**A wanted lattice thermal conductivity at 300 K among crystals of space group Cmc2_1**

One candidate at a time, PBEsol calculations in VASP give the lattice thermal conductivity at 300 K of 13 crystals of space group Cmc2_1 until one reaches 13.8 W/(m K), within 2.0 W/(m K). Candidates with their known mean atomic mass:

```
candidate  mean atomic mass (u)
Si2N2O                       20
Si2P2O                       27
Mg2SbN3                      35
Mg2CdSeS2                    51
Mg2PN3                       20
Al3PN2                       23
TaZn2N3                      59
Si2As2O                      44
MgZn2Te3                     90
MgZn2O3                      34
Al2O3                        20
Mg2AsN3                      28
Al3P2N                       26
```

Among crystals of space group Cmc2_1, those with a higher mean atomic mass mostly have a lower lattice thermal conductivity at 300 K, according to earlier results. The choice follows that. To begin, MgZn2O3 was calculated. It gives 25.9 W/(m K). The last result is above the target, so the search moves to a higher mean atomic mass. Si2As2O, with 44 u, gives 12.5 W/(m K). This is the crystal that was looked for.